# Setting the lattice parameter b of LiGaSiO4 (C2/m) by means of the pressure

The question here is at which pressure the lattice parameter b of LiGaSiO4 (C2/m) reaches 5.440 Å, within 0.009 Å. I answered it with PET-MAD-S 1.6+D3(BJ) calculations in UPET. I could run the calculations only at the following settings: 0, 4, 8 and 12 GPa.

The first run, at 0 GPa, gave 5.620 Å. It is known that pressure usually shortens the lattice parameters. Because the current value was too high, this pointed to 4 GPa as the next setting, and the run there gave 5.549 Å. The last two runs, joined by a straight line, point to about 10.1 GPa. I therefore calculated at 12 GPa and obtained 5.441 Å. This falls within the tolerance, and the search was complete.